Using LAMMPS with Tersoff, we look for the biaxial strain in the (10-10) plane at which the in-plane stress of ZnO (wurtzite) comes to 2.70 GPa, to within 0.40 GPa. At settings other than -2.4, -1.2, +1.2 and +2.4 %, no runs can be done.

A first calculation at −1.2 % returns −2.12 GPa. Next is +1.2 %, chosen because more stretching needs more tensile stress and the value so far is too low. It gives 2.69 GPa. This falls within the tolerance, so the search for 2.70 GPa ends with two runs.